### Finding a wanted maximum zone-centre phonon frequency without LO shift among crystals that contain silver

Target: a maximum zone-centre phonon frequency without LO shift of 188.0 cm⁻¹, within 3.0 cm⁻¹, among 8 crystals that contain silver. Candidates are computed in turn with PET-OMat-S in UPET. Known mean atomic mass of the candidates:

```
candidate              mean atomic mass (u)
InAg3 (P-3m1)                        109.61
AgW4 (I4/mmm)                        168.65
Ag2F (CdI2 type)                      78.25
Cu4Ag3 (I4/mmm)                       82.54
AgAuPd2 (C2/m)                       129.42
GaAgSi (half-Heusler)                 68.56
MnFeAgGe (F-43m)                      72.82
AgAu2Sb (P-6m2)                      155.89
```

The choice is guided by earlier results for crystals that contain silver: a higher mean atomic mass has mostly come with a lower maximum zone-centre phonon frequency without LO shift.

The first candidate, GaAgSi, gives 205.7 cm⁻¹. The result is too high. Next comes Cu4Ag3, whose mean atomic mass is higher (82.54 u). It gives 220.1 cm⁻¹. The result for Cu4Ag3 moved away from the target, against the rule of thumb, so mean atomic mass is not all that counts. The search goes on. To come down, the next choice is AgAuPd2, whose mean atomic mass of 129.42 u is higher. It gives 188.2 cm⁻¹. The result meets the target of 188.0 cm⁻¹, which ends the search with this crystal.